Identification of a crystal with a specified volume per atom among crystals of four elements

Which of 13 crystals of four elements has a volume per atom of 13.82 Å³, within 0.20 Å³? Candidates were calculated one at a time using MACE-MPA-0 in MACE 0.3.16.

The table below gives the known mean atomic mass for every candidate.

```
candidate   structure  mean atomic mass (u)
BaCaNb2O6        Amm2                  45.9
Al6CoNiRu4       Cmmm                  57.0
LaLu4Y3O12         Pm                  64.9
ScAu2BiO4       P-3m1                  89.0
VWSi2Ge2         P4mm                  72.7
LiHf2BiO6          R3                  66.9
Sc4AlBN6         P3m1                  25.1
Na2Bi2SeO3       Imm2                  73.9
WMoSi2C4         P3m1                  48.0
TaSi2AsO8       I-4m2                  36.7
ZrTiNb2O8          Pm                  37.7
ZrNbPb2O6        P4mm                  69.5
TaNbV2C4       P4/mmm                  53.0
```

The candidates were ordered using a trend found in earlier results for crystals of four elements: those with a higher mean atomic mass mostly had a larger volume per atom.

1. The search started with Sc4AlBN6, which gave 12.60 Å³.
2. Since the value fell short of the target, TaSi2AsO8 was chosen for its higher mean atomic mass of 36.7 u. The result was 10.89 Å³.
3. TaSi2AsO8 did not follow the rule of thumb: its result moved away from the target. The mean atomic mass alone was therefore not decisive, and further candidates were calculated. With the result too low, the search moved to a higher mean atomic mass: TaNbV2C4 (53.0 u), which gave 10.25 Å³.
4. The result for TaNbV2C4 moved away from the target, contrary to the rule of thumb, so the mean atomic mass was not all that counted. The search continued. To bring the value up, a higher mean atomic mass was needed. Na2Bi2SeO3, at 73.9 u, was calculated and returned 21.52 Å³.
5. By linear estimate, the target corresponded to a mean atomic mass of about 59.6 u. Al6CoNiRu4 was the closest remaining match at 57.0 u and gave 13.07 Å³.
6. A straight-line estimate through the two latest results pointed to a mean atomic mass near 58.5 u. Among the candidates left, LaLu4Y3O12 (64.9 u) was closest. Its result was 13.87 Å³.

The result met the target of 13.82 Å³ within the tolerance, so this was the crystal being sought.